Searching among crystals of space group R-3 for a given minimum direct gap

The question addressed here is which of 11 crystals of space group R-3 has a minimum direct gap of 4.7 eV, within 0.1 eV. The minimum direct gap is calculated with SCAN in GPAW for one candidate at a time. The calculations start from crystal structures that had already been relaxed with PBEsol. Each candidate's mean atomic mass is available beforehand and is given in the following table.

\begin{tabular}{lr}
\hline
candidate & mean atomic mass (u) \\
\hline
MnGeO3 & 35.11 \\
NaBiF6 & 43.24 \\
Li8SnO6 & 18.01 \\
La4Ti3O12 & 46.91 \\
ZnGeO3 & 37.20 \\
Li8ZrO6 & 16.18 \\
MgGeO3 & 28.99 \\
NaAsF6 & 26.49 \\
Li8PbO6 & 23.91 \\
Ba2TaBiO6 & 76.06 \\
CaMgC2O6 & 18.44 \\
\hline
\end{tabular}

Among crystals of space group R-3, a higher mean atomic mass has mostly gone together with a smaller minimum direct gap in earlier results, which provides a guide for the search. The search begins with ZnGeO3, whose minimum direct gap comes out as 3.1 eV. With the value too low, the next choice is CaMgC2O6, which has a lower mean atomic mass of 18.44 u and gives 6.2 eV. A linear estimate from the two latest results gives a mean atomic mass of about 27.52 u for the target, and NaAsF6, which at 26.49 u comes nearest among the remaining crystals, gives 6.2 eV. Since this is too high, a crystal with a higher mean atomic mass is taken next: MnGeO3, with a mean atomic mass of 35.11 u, which gives 1.7 eV. The last two results, joined by a straight line, point to a mean atomic mass of about 29.36 u. The search therefore continues with MgGeO3, whose mean atomic mass of 28.99 u is the closest among those left, and obtains 4.7 eV. This crystal thus meets the target of 4.7 eV, which concludes the search.